Here we search 9 crystals that contain iron for a mean nearest-neighbour distance of 2.066 Å within 0.030 Å. We run PBE calculations in VASP, one candidate after the other.

Here are the candidates together with their known mean atomic mass.

| candidate | structure | mean atomic mass (u) |
|---|---|---|
| Fe3CoB2 | Fmm2 | 41.3 |
| Fe7Pd | Cmmm | 62.2 |
| Fe3Pt3Sb2As | P-6 | 119.0 |
| FeCl3 | ReO3 type | 40.5 |
| FePO4 | Cmcm | 25.1 |
| CrFeO3 | R32 | 31.2 |
| FeNi4 | C2/m | 58.1 |
| FeNi3Pt4 | P4mm | 126.5 |
| BaYFeCuO5 | P4mm | 47.3 |

The search is guided by a trend seen in earlier results for crystals that contain iron, where a higher mean atomic mass mostly goes with a larger mean nearest-neighbour distance. The first candidate is FePO4, and its mean nearest-neighbour distance comes out as 1.610 Å. To bring the result up, we pick a crystal with a higher mean atomic mass, namely Fe7Pd at 62.2 u. The calculation gives 2.450 Å. A straight line through the last two results puts the target at a mean atomic mass of about 45.2 u. Of the candidates left, BaYFeCuO5 comes nearest, with 47.3 u, and it gives 2.085 Å. This crystal is the one we were looking for, since its result lies within the tolerance of the target.